### Control of lattice parameter a in LuBi (rock salt) by share of Lu replaced by Hf

The objective is a lattice parameter a of 6.057 Å for LuBi (rock salt), to within 0.004 Å, by adjusting the share of Lu replaced by Hf. Each run is a PBEsol calculation in VASP 6.6.1. Calculations are available only at the following settings: 0, 6.25, 12.5 and 25 %.

The first run, at 12.5 %, gives 6.095 Å. The result lies above the target. To establish the direction, a second run is carried out at 6.25 %, which yields 6.114 Å.

The linear estimate based on the last two runs is approximately 25.0 %. The closest setting that can be used is 25 %, and it yields 6.057 Å. This satisfies the tolerance, and the search is concluded.